**Locating the biaxial strain in the (0001) plane at which GaAlN2 (P3m1) reaches a target in-plane stress**

This section describes a search: at which biaxial strain in the (0001) plane does the in-plane stress of GaAlN2 (P3m1) come to 11.440 GPa, within 1.000 GPa? The calculations were done with PBE, using VASP. Only the settings -3, -1.5, +1.5 and +3 % can be computed, and the search is restricted to these values.

The first run, at −3 %, gives −14.279 GPa. The result so far is too low, and more stretching needs more tensile stress. On that basis the search continues with +1.5 %, which returns 6.004 GPa.

A linear estimate from the last two runs puts the target near +2.7 %. We run at +3 %, the closest setting available, and get 11.280 GPa. That is within tolerance: +3 % gives 11.280 GPa, against a target of 11.440 GPa.